The goal is an elastic constant C13 of 41.3 GPa, with a tolerance of 4.0 GPa. We go through 11 crystals of space group P3m1 that contain nitrogen one at a time and calculate the elastic constant C13 with PET-MAD-S 1.6 in UPET.

The table below collects the formation energy of the candidates from earlier calculations.

| candidate | formation energy (eV/atom) |
|---|---|
| Al3In3PN5 | −0.61 |
| Ga3SbN4 | −0.21 |
| Ti3Mo3C2N4 | −0.91 |
| YScGaN3 | −1.40 |
| In3SbAsN | 0.03 |
| B3AsPN | −0.10 |
| HfTi2CN2 | −1.70 |
| HfNbCN | −1.25 |
| ScAlIn2N4 | −0.87 |
| Al2Ga3BiN6 | −0.65 |
| Al2GaAs2N | −0.41 |

Earlier results for crystals of space group P3m1 that contain nitrogen show that those with a higher formation energy mostly have a lower elastic constant C13. This guides the choice of the next candidate.

1. For the first candidate, YScGaN3, the calculation yields an elastic constant C13 of 87.0 GPa.
2. The result lies above the target. We move to a higher formation energy and take ScAlIn2N4 (−0.87 eV/atom), which yields 107.5 GPa.
3. Contrary to the rule of thumb, ScAlIn2N4 lands further from the target, which shows that the formation energy is not the only factor. We continue. Since the value is too high, the next choice is Ga3SbN4, with a higher formation energy of −0.21 eV/atom. The calculation returns 39.3 GPa.

This crystal matches the target of 41.3 GPa, so no further candidate is needed.